**Following the density of Cu3SbS4 (I-42m) as the pressure changes, up to the target value**

For Cu3SbS4 (I-42m), where does the density hit 5.144 g/cm³, to within 0.040 g/cm³, as we vary the pressure? We find out with PBEsol in VASP. We're limited here, because the only settings available for a run are 0, 4, 8 and 12 GPa.

We start at 12 GPa, which gives 5.390 g/cm³.

The value so far is too high, and since pressure raises the density, the next setting to try is 8 GPa, which gives 5.223 g/cm³.

The step was in the right direction but too small. At 4 GPa, further on, we get 5.034 g/cm³.

What we end up with is a target, 5.144 g/cm³, caught between 4 GPa and 8 GPa, two adjacent settings whose results both miss it by more than the tolerance. Of the two, 8 GPa comes closer, giving 5.223 g/cm³, and a linear estimate between them places the target at about 6.3 GPa.

The following table lists each of these runs, from the first one to the last.

| pressure (GPa) | density (g/cm³) |
|---|---|
| 12 | 5.390 |
| 8 | 5.223 |
| 4 | 5.034 |